The question was at which isotropic strain the band gap of AlN (wurtzite) reaches 3.96 eV, to within 0.03 eV. I've tried to answer it with PBE calculations in the unnamed code. The calculations can only be run at -4.41, -1.98, 0 and +0.32 %.

To begin with I did a run at 0 % and got 4.03 eV.

That is above the target. To see which way the value moves, a second run was needed, and at +0.32 % it gave 3.95 eV.

That falls within the tolerance, so no further runs were needed.